At what strain along [0001] under uniaxial stress is the minimum direct gap of GaInO3 (P6_3/mmc) 3.342 eV, to within 0.006 eV? We find out with HSE06@PBE calculations in GPAW 26.7.0. A prior relaxation with PBEsol supplies the structures used here. Runs are possible only at -1.6, -0.8, 0, +0.8 and +1.6 %.

The first run, at 0 %, gives 3.372 eV. This exceeds the target, but one result cannot say which way to move. A second run at +1.6 % gives 3.308 eV. A linear estimate places the target at about +0.75 %. Since +0.8 % is the nearest available setting, the next run uses it and gives 3.340 eV. The value falls within the tolerance. No further run is needed.